We want to know at which strain along [001] under uniaxial stress the mean nearest-neighbour distance of Pb2SeS (P2_1/m) comes to 3.0187 Å, allowing a deviation of 0.0008 Å. Calculations with PBE in VASP 6.6.1 give the answer. Calculations are available at -2.4, -1.2, 0, +1.2 and +2.4 % and at no other settings.

As a starting point, we take 0 %. The result is 3.0268 Å. To correct a value that is too high, we use the fact that stretching a crystal usually moves its atoms apart. This leads to -1.2 %, and the run gives 3.0226 Å. Following a straight line through the last two points, the target should lie near -2.3 %. So the next run is at -2.4 %, the closest setting, and gives 3.0186 Å. This is within the tolerance, so the search ends after three runs.